# What pressure gives FePdAs2Se2 (P2_1) the lattice parameter c we are after

At what pressure does the lattice parameter c of FePdAs2Se2 (P2_1) reach 5.8339 Å, to within 0.0060 Å? Calculations with LDA in SIESTA 5.4.2 answer the question. Only certain settings are open to the calculations here, namely 0, 2.5, 5, 7.5 and 10 GPa.

A first calculation at 0 GPa comes out at 5.8674 Å. Because pressure usually shortens the lattice parameters, a value that is too high points towards 5 GPa. Running that setting yields 5.8015 Å. If the last two results are joined by a straight line, the target lies at about 2.5 GPa. The nearest setting available, 2.5 GPa, gives 5.8332 Å. That is within the tolerance, so the search stops here.

The table that follows brings together every run mentioned so far, in the order in which it was made.

| pressure (GPa) | c (Å) |
|---|---|
| 0 | 5.8674 |
| 5 | 5.8015 |
| 2.5 | 5.8332 |